### Searching films that contain gallium for a wanted ionisation energy

Our aim was to find a candidate among 14 films that contain gallium with an ionisation energy within 0.05 eV of 5.48 eV. The calculations were done one crystal at a time in VASP 6.6.1 with r2SCAN. We start from the band gaps of the candidates, which were calculated before:

| candidate | crystal structure | film | band gap (eV) |
|---|---|---|---|
| AlGa4P5(100) | Imm2 | 3.9 Å | 2.3 |
| Al3Ga2As5(11-20) | R3m | 8.0 Å | 1.4 |
| GaCuSe2(110) | I-42d | 5.9 Å | 0.9 |
| AlGaSbAs(11-20) | R3m | 8.3 Å | 1.1 |
| GaInF6(11-20) | R-3 | 5.2 Å | 4.6 |
| AlGa2InSb4(11-20) | R3m | 11.0 Å | 0.8 |
| Ga2InSb3(100) | I-4m2 | 8.9 Å | 0.7 |
| Al3GaP2N2(11-20) | P3m1 | 3.5 Å | 3.0 |
| AlGa2As3(11-20) | P3m1 | 8.0 Å | 1.4 |
| Al5GaN6(10-10) | P31m | 14.1 Å | 3.5 |
| Ga2AsN(11-20) | P3m1 | 5.4 Å | 0.8 |
| GaInSbP(11-20) | P3m1 | 8.4 Å | 1.2 |
| Ga2In2SbAs3(010) | Cm | 10.6 Å | 0.9 |
| AlGa3As3P(010) | Cm | 7.9 Å | 1.4 |

For films that contain gallium, a larger band gap usually goes along with a higher ionisation energy, based on earlier results. This helped us choose the next candidate. We started with Ga2AsN(11-20), which gives 5.28 eV. That falls short of the target. Moving to a larger band gap, we tried GaCuSe2(110) at 0.9 eV, which gives 5.51 eV. This matches 5.48 eV within the tolerance, so the search is over.